### Finding the strain along [111] under uniaxial stress that gives Sc3SnB (Pm-3m) a chosen uniaxial stress

We want the strain along [111] under uniaxial stress that brings the uniaxial stress of Sc3SnB (Pm-3m) to −1.6 GPa, to within 0.3 GPa. Calculations with PBEsol in Quantum ESPRESSO 7.5 are used to find it. The available settings are -2, -1, +1 and +2 %. Calculations at any other setting cannot be requested.

The first run, at +1 %, gives 1.5 GPa.

The next run uses −1 %. It was chosen because the value so far is too high and because more stretching needs more tensile stress. The result is −1.6 GPa.

With that, the target is reached within the tolerance and the workflow stops.